The search covers 12 molybdenum vacancies, looking for a defect formation energy of 0.98 eV with a tolerance of 0.10 eV. Each candidate is calculated separately with PBE+D3(BJ) in GPAW.

Earlier calculations give the maximum shift of a host atom of each candidate, listed in the table below.

```
candidate    crystal structure                                                                  defect  max. shift of a host atom (Å)
WMoO4                    P-6m2                                            Mo vacancy, cell of 23 atoms                           0.14
W2Mo2TeSe7                P3m1                             Mo vacancy (next to 6 Se), cell of 35 atoms                           0.06
WMoTeSe3                  P3m1                    Mo vacancy (next to 3 Se and 3 Te), cell of 35 atoms                           0.18
WMo3S8                    Pmm2                              Mo vacancy (site 1 of 3), cell of 23 atoms                           0.03
Ta2Mo2Se7S                P3m1                              Mo vacancy (site 2 of 2), cell of 35 atoms                           0.06
TaMoSeS3                  P3m1                                            Mo vacancy, cell of 23 atoms                           0.11
WMoSe2S2                  P3m1                     Mo vacancy (next to 3 S and 3 Se), cell of 35 atoms                           0.13
MoSe2                 P6_3/mmc                                            Mo vacancy, cell of 23 atoms                           0.07
MoS2                  P6_3/mmc  Mo vacancy, +2.4% biaxial strain in the (0001) plane, cell of 23 atoms                           0.05
Li2Mo6P3Cl3                 Pm                              Mo vacancy (site 2 of 6), cell of 27 atoms                           0.59
ZrMo3S8                   Pmm2                              Mo vacancy (site 2 of 3), cell of 23 atoms                           0.11
Mo2TeS3                   P3m1                     Mo vacancy (next to 3 S and 3 Te), cell of 23 atoms                           0.14
```

For molybdenum vacancies, earlier results link a larger maximum shift of a host atom with a lower defect formation energy in most cases, which indicates where to look next.

First, the Mo vacancy in Mo2TeS3 is calculated, giving a defect formation energy of 3.97 eV. With the result above the target, the search moves to a larger maximum shift of a host atom and takes the Mo vacancy in Li2Mo6P3Cl3 (0.59 Å), which gives 0.98 eV. The search therefore ends here, with this crystal as the one sought.